Target: a mean nearest-neighbour distance of 2.5512 Å for Fe5Mo3 (Im-3m), within 0.0030 Å. The setting varied is biaxial strain in the (111) plane, and each run uses EAM in LAMMPS. The available settings are limited to 0, +1.2, +2.4 and +3.6 %.

The search starts at 0 %, which gives 2.5736 Å. The first run used a setting at one end of the available range, and its value was too high. Only settings on one side therefore remain, and the next is +2.4 %, which gives 2.5326 Å.

A straight line through the last two runs reaches the target at about +1.3 %. The nearest available setting is +1.2 %, which gives 2.5520 Å. That is close enough to 2.5512 Å, and the search finishes here.